At which biaxial strain in the (001) plane does the band gap of Ba2ZrSnO6 (P4/mmm) reach 2.157 eV, within 0.010 eV? To answer this, we ran PBE calculations in the unnamed code. Keep in mind that results exist only at -1.2, 0, +1.2 and +2.4 %.

We start at 0 %, which gives 2.057 eV. That is too low, and one run doesn't show which way to go, so a second run follows at +2.4 %. It gives 1.856 eV. Going by a straight line through the last two runs, the target should be at about -1.2 %. Running at the nearest setting, -1.2 %, gives 2.153 eV. That counts as a match for the target, and the search ends here after three runs.